**Searching among crystals that contain germanium for a prescribed minimum direct gap**

The question here is which of 12 crystals that contain germanium has a minimum direct gap of 2.622 eV, within 0.200 eV. The minimum direct gap is calculated with r2SCAN in the unnamed code, for one candidate at a time. All structures had first been relaxed with PBEsol, and the present calculations were carried out on these relaxed structures.

The candidates are listed below together with their mean atomic mass, which is known already.

```
candidate   structure  mean atomic mass (u)
GeSn4Te2S3        R3m                 89.88
SiGe              R3m                 50.36
Ru2SiGe          P2_1                 75.71
MgGeN2           R-3m                 31.24
GeSnSeS           R3m                 75.59
Ge3N4          P6_3/m                 39.13
ZrHfGe2O8         I-4                 45.25
Hf2TiGeO8        C222                 50.46
SiGe3O8            C2                 31.16
HfSi3Ge2N8         Pm                 37.15
ZrSiGe2O6        Pmm2                 36.06
Si6Ge7Sn           C2                 56.83
```

Earlier results for crystals that contain germanium show that those with a higher mean atomic mass mostly have a smaller minimum direct gap. This guides the choice among the candidates.

The first candidate is MgGeN2, whose minimum direct gap comes out as 3.469 eV. To bring the result down, a crystal with a higher mean atomic mass is chosen, namely Ge3N4 at 39.13 u, and it yields 2.603 eV. This meets the target 2.622 eV within the tolerance, and the search among the crystals concludes after two runs.